The task is to find, among 13 crystals of two elements, one with a longitudinal speed of sound of 2.3 km/s ± 0.2 km/s. The candidates are calculated one after another with AM05 in SIESTA. The table below gives the mean nearest-neighbour distance of every candidate, taken from earlier calculations.

| candidate | mean nearest-neighbour distance (Å) |
|---|---|
| GaAs (wurtzite) | 2.467 |
| CsBr (CsCl type) | 3.732 |
| CsCl (CsCl type) | 3.575 |
| NbN (I4_1md) | 2.207 |
| CaO (rock salt) | 2.395 |
| NaCd3 (Cu3Au type) | 3.141 |
| CsI (CsCl type) | 3.970 |
| InAg3 (Cu3Au type) | 2.948 |
| TaB (rock salt) | 2.277 |
| MoC (rock salt) | 2.166 |
| Mg2Si (antifluorite) | 2.753 |
| PbSe (rock salt) | 3.085 |
| YP (rock salt) | 2.803 |

For crystals of two elements, earlier results suggest that a larger mean nearest-neighbour distance usually comes with a lower longitudinal speed of sound, so the choice follows that trend.

1. We start with InAg3, which gives 3.6 km/s.
2. This is too high, so a crystal with a larger mean nearest-neighbour distance is taken next: NaCd3, with 3.141 Å. It gives 3.0 km/s.
3. Linear estimate from the last two results: the target should lie at a mean nearest-neighbour distance near 3.366 Å. The closest remaining candidate is CsCl, with 3.575 Å. Its result is 2.7 km/s.
4. The last value is too high. Choosing a larger mean nearest-neighbour distance leads to CsBr, with a mean nearest-neighbour distance of 3.732 Å, which gives 2.4 km/s.

Its result lies within the tolerance, so this is the crystal that was looked for.